### Tuning the mean nearest-neighbour distance of NiPt3Si2Ge2 (Pm) by shear strain between [010] and [100]

At which shear strain between [010] and [100] does the mean nearest-neighbour distance of NiPt3Si2Ge2 (Pm) reach 2.402 Å, within 0.001 Å? PBEsol calculations in VASP answer this. Runs can be done only at 0, +1.5, +3 and +4.5 %.

The first run, at 0 %, gives 2.411 Å.

The first run used an end setting of the range and its result was too high, so only settings on one side remain. The next is +1.5 %, which gives 2.409 Å.

The change helped but was not enough. At +3 %, further along, the result is 2.406 Å.

A linear estimate based on the last two runs gives about +5.0 %. The closest setting available is +4.5 %, with 2.402 Å.

That meets the target 2.402 Å within the tolerance. Search complete after four runs.